To find which of 10 films with (100) faces reaches an ionisation energy of 4.81 eV (within 0.10 eV), candidates were run one by one with r2SCAN in VASP. Structures used here had been relaxed beforehand with PBEsol.

Below are the candidates with their band gap, obtained in earlier calculations.

| candidate | crystal structure | film | band gap (eV) |
|---|---|---|---|
| KLaTiO4(100) | P4/nmm | 9.5 Å | 2.92 |
| Pb3Te2S(100) | I4/mmm | 4.5 Å | 1.36 |
| Rb2CdCl4(100) | I4/mmm | 13.0 Å | 3.82 |
| Ga3SbAs2(100) | I-4m2 | 10.3 Å | 0.78 |
| TiO2(100) | rutile | 9.2 Å | 2.82 |
| ZrTiO4(100) | I-4m2 | 7.8 Å | 3.43 |
| MgGeO3(100) | C2/m | 12.4 Å | 3.58 |
| CsHF2(100) | I4/mcm | 6.1 Å | 7.32 |
| AlNO4(100) | P2_1 | 11.6 Å | 2.36 |
| In2BAsP2(100) | I-4m2 | 3.8 Å | 0.47 |

As earlier results for films with (100) faces show, a larger band gap usually means a higher ionisation energy. Candidates are chosen with this in mind.

Starting with In2BAsP2(100) gives an ionisation energy of 4.47 eV.

Next, Ga3SbAs2(100), picked for its larger band gap of 0.78 eV because the last value was too low. It returns 4.85 eV.

Target of 4.81 eV met. This crystal is the one the search was after.